At which biaxial strain in the (001) plane does the mean nearest-neighbour distance of BaTiO3 (cubic perovskite) come to 2.167 Å, within 0.003 Å? I answered this with rigid-ion Morse calculations in LAMMPS. Runs can be done at -4.5, -3, -1.5 and 0 % and at no other setting.

My first run was at -4.5 %. It gave 2.111 Å.

The value so far is too low. Since stretching a crystal usually moves its atoms apart, I moved to -1.5 %, which gave 2.148 Å.

Following a straight line through the last two runs leads to about 0.0 %. The nearest available setting, 0 %, gave 2.167 Å.

Since this lies within the tolerance, no further runs were needed. The search took three runs in total.

The runs described above appear in the table below, earliest first.

```
strain (%)  mean nearest-neighbour distance (Å)
-4.5                                      2.111
-1.5                                      2.148
0                                         2.167
```